# Dependence of the volume per atom of Zr2HfTiN4 (C2/m) on strain along [001] under uniaxial stress

This experiment determines, with PET-MAD-S 1.6 in UPET, the strain along [001] under uniaxial stress at which Zr2HfTiN4 (C2/m) has a volume per atom within 0.008 Å³ of 11.364 Å³. Only the settings -1, 0, +1 and +2 % are available for the calculations.

At 0 % the first result is 11.418 Å³. At this stage the result is too high, and stretching a crystal usually gives it more volume. Setting -1 % is therefore run next. It gives 11.362 Å³. With this result inside the tolerance, the search is concluded.